Searching crystals that contain indium for a given mean nearest-neighbour distance

Of 10 crystals that contain indium, one is sought whose mean nearest-neighbour distance is 2.16 Å, within 0.04 Å. Runs use PBE in CP2K, one candidate after another. Each candidate's mean atomic mass is known beforehand. The values are as follows.

| candidate | structure | mean atomic mass (u) |
|---|---|---|
| Ga3In2As2P3 | Cm | 68.16 |
| Li2AlInTe4 | I-4 | 83.26 |
| AlGaIn2O4 | P-31m | 48.79 |
| KSrIn3P4 | P-43m | 66.12 |
| InBi | NiAs type | 161.90 |
| AlIn3SbN3 | Pmm2 | 66.90 |
| Cs2InAuI6 | P4/mmm | 133.90 |
| AlIn3As4 | Amm2 | 83.89 |
| TiInN2 | P4/nmm | 47.68 |
| GaIn3As2P2 | Pm | 78.25 |

For crystals that contain indium, earlier results link a higher mean atomic mass with a larger mean nearest-neighbour distance in most cases. That trend steers the choice of candidate. The first candidate is Li2AlInTe4, with a mean nearest-neighbour distance of 2.70 Å. Above the target, so the search moves to a lower mean atomic mass. TiInN2, with 47.68 u, gives 2.13 Å. The crystal matches the target of 2.16 Å, so no further crystals need checking.